Finding a target change in volume per atom among bismuth-doped crystals

The goal is to find, among 12 bismuth-doped crystals, one with a change in volume per atom of 1.61 % ± 0.20 %. Each candidate is calculated with PBE in VASP.

Known values of distance to the site's neighbours from earlier calculations are collected here for all candidates.

| candidate | crystal structure | defect | mean distance to neighbours (Å) |
|---|---|---|---|
| SnPbTeS | R3m | Bi-doped, cell of 28 atoms | 3.18 |
| HfSn3S8 | R-3m | Bi-doped, cell of 24 atoms | 2.75 |
| NbO2 | I4_1/a | Bi-doped, cell of 24 atoms | 2.30 |
| MgCu4Sn | F-43m | Bi-doped, cell of 24 atoms | 3.03 |
| HfGeO4 | I4_1/a | Bi-doped, cell of 24 atoms | 2.12 |
| ZrAs2 | Pnma | Bi-doped, cell of 24 atoms | 3.00 |
| S | P3_221 | Bi-doped, cell of 27 atoms | 2.57 |
| CdSnS3 | R-3 | Bi-doped, cell of 30 atoms | 2.79 |
| ZnCd2HgTe4 | I-4 | Bi-doped, cell of 32 atoms | 3.07 |
| AlGa2SbAs2 | Cm | Bi-doped, cell of 36 atoms | 2.72 |
| SiO2 | R32 | Bi-doped, cell of 27 atoms | 2.15 |
| HfTiO4 | I-4m2 | Bi-doped, cell of 30 atoms | 2.22 |

For bismuth-doped crystals, earlier results link a larger distance to the site's neighbours to a smaller change in volume per atom in most cases. This trend guides which candidate is tried next.

We start with Bi-doped HfTiO4. Its change in volume per atom comes out as 4.57 %. That is too high, so a crystal with a larger distance to the site's neighbours comes next: Bi-doped HfSn3S8, with a distance to the site's neighbours of 2.75 Å. It gives 2.20 %. A straight line through the last two results puts the target at a distance to the site's neighbours of about 2.88 Å. Of the remaining candidates, Bi-doped CdSnS3 comes nearest (2.79 Å) and gives 2.57 %. For Bi-doped CdSnS3, the result moved the wrong way. The distance to the site's neighbours is evidently not the only factor. Since the value is too high, we choose Bi-doped ZrAs2, whose distance to the site's neighbours is larger at 3.00 Å. The result is 2.37 %. The result is above the target. We move to a larger distance to the site's neighbours and try Bi-doped SnPbTeS (3.18 Å), which gives −1.94 %. Joining the last two results by a straight line gives a distance to the site's neighbours of about 3.03 Å. Bi-doped MgCu4Sn, with 3.03 Å, is nearest among those left and yields 1.71 %. This is the crystal the search was looking for.